Search over pressure for a set density in CoCuAg2 (Pmm2)

Calculations with EAM, run in LAMMPS, are used to find the pressure at which CoCuAg2 (Pmm2) has a density of 10.447 g/cm³ to within 0.040 g/cm³. No settings other than 0, 3, 6, 9 and 12 GPa are available for calculation.

Starting at 6 GPa gives 10.053 g/cm³. So far the value is too low. It is known that pressure raises the density. Accordingly, 9 GPa is tried next and gives 10.252 g/cm³. The straight line through the two most recent runs meets the target at about 11.9 GPa. At 12 GPa, the nearest setting, the result is 10.442 g/cm³. This is within the tolerance, so the search ends.

The table below gives every run, in chronological order.

| pressure (GPa) | density (g/cm³) |
|---|---|
| 6 | 10.053 |
| 9 | 10.252 |
| 12 | 10.442 |